# Finding a crystal with a wanted density among crystals that contain germanium

We searched 10 crystals that contain germanium for a density of 9.648 g/cm³ within 0.200 g/cm³, calculating one candidate at a time with PBEsol in VASP 6.6.1. Each candidate with its known mean atomic mass:

<table>
<tr><th>candidate</th><th>structure</th><th>mean atomic mass (u)</th></tr>
<tr><td>NiRuGe2</td><td>P2_1</td><td>76.3</td></tr>
<tr><td>Co4SiGe3</td><td>Im-3m</td><td>60.2</td></tr>
<tr><td>Cd2GeSnP4</td><td>Fmm2</td><td>67.5</td></tr>
<tr><td>W10Si5Ge</td><td>Fmm2</td><td>128.2</td></tr>
<tr><td>Si3Ge5C2</td><td>R3m</td><td>47.1</td></tr>
<tr><td>SiGe</td><td>P6_3mc</td><td>50.4</td></tr>
<tr><td>Y3Ge2F</td><td>P-4m2</td><td>71.8</td></tr>
<tr><td>Zn3Ge3B2C2</td><td>P-6m2</td><td>46.0</td></tr>
<tr><td>LiAgGeN2</td><td>P-4m2</td><td>43.1</td></tr>
<tr><td>Si7Ge4C</td><td>Cm</td><td>41.6</td></tr>
</table>

Earlier results show that, for crystals that contain germanium, the density is mostly higher when the mean atomic mass is higher. This guides which candidate comes next. First up is Si3Ge5C2: 4.533 g/cm³. Since the value is too low, we pick NiRuGe2 with its higher mean atomic mass (76.3 u) and obtain 9.553 g/cm³. That is within tolerance. This crystal is the one looked for, and the search ends.